Search for a specified band gap in crystals that contain scandium

The aim is to find, among 10 crystals that contain scandium, one whose band gap equals 1.984 eV within 0.100 eV. Candidates are calculated one at a time with AM05, using VASP 6.6.1.

Values of volume per atom for all candidates, known from earlier calculations, are collected in the table below.

| candidate | volume per atom (Å³) |
|---|---|
| ScGa3N4 (P-43m) | 12.1 |
| Sc2GaC2 (I4/mmm) | 13.4 |
| ScB3N4 (P-43m) | 7.7 |
| Sc2BC2 (I4/mmm) | 11.6 |
| Sc3GaN4 (P-43m) | 13.5 |
| ScNbSi4 (I4/mmm) | 17.0 |
| ScNbPb2O6 (Amm2) | 13.8 |
| Sc2GaInN4 (Cmmm) | 11.2 |
| ScCo (CsCl type) | 14.5 |
| ScAl3N4 (P-43m) | 11.4 |

Earlier results for crystals that contain scandium show that those with a larger volume per atom mostly have a smaller band gap. This guides the choice of candidates.

1. The calculation begins with ScAl3N4 and yields 3.183 eV.
2. Being above the target, the result calls for a larger volume per atom. The next candidate, Sc3GaN4 at 13.5 Å³, gives 1.987 eV.

With a result matching 1.984 eV, this crystal is the one sought, identified after two runs.